A survey of crystals of space group Cm for a chosen minimum direct gap

The question here is which of 12 crystals of space group Cm has a minimum direct gap of 0.5 eV, within 0.1 eV, with the minimum direct gap calculated for one candidate at a time at the PBE level in SIESTA. Previous calculations have established the formation energy for each candidate, and the table that follows gathers these results.

| candidate | formation energy (eV/atom) |
|---|---|
| Y2ScNbO7 | -3.3518 |
| HfCdO3 | -2.4467 |
| InB2AsN2 | -0.1175 |
| InB2PN2 | -0.2260 |
| Mg5CdO6 | -2.4631 |
| Zn6TeS5 | -0.7024 |
| KLiMoO4 | -2.1216 |
| Si6Ge5Sn | 0.0532 |
| YAl3N4 | -1.3896 |
| YAl2N3 | -1.4411 |
| Al2GaIn3N6 | -0.5422 |
| MgSiO3 | -2.4969 |

For crystals of space group Cm, earlier results show that the formation energy and the minimum direct gap mostly move in opposite directions, with a higher formation energy usually coinciding with a smaller minimum direct gap, and the search made use of this. Calculated first, YAl3N4 has a minimum direct gap of 3.0 eV. The value lies above the target, which points to a candidate whose formation energy is higher. For Si6Ge5Sn, with 0.0532 eV/atom, the result is 0.3 eV. A straight line through the last two points indicates a formation energy of about -0.0537 eV/atom, and InB2AsN2, whose formation energy of -0.1175 eV/atom is the nearest among the rest, returns 0.5 eV. The crystal thus satisfies the requirement, and the search concluded after three runs.